For InAs (zinc blende), which thickness of a film with (110) faces brings the minimum direct gap to 0.592 eV, within 0.030 eV? We calculate it with PBE, using the unnamed code. Only 6.6, 10.9, 15.3 and 19.7 Å are possible settings for a run here.

The first run, at 15.3 Å, gives 0.391 eV. The value falls short, but one run gives no direction. At 19.7 Å we get 0.270 eV. The last step moved away from the target. At 6.6 Å, on the opposite side, we get 0.837 eV. Since 6.6 Å and 15.3 Å bracket the target, the next run is at 10.9 Å, between them: 0.577 eV. That lands within the tolerance around the target 0.592 eV, and we stop.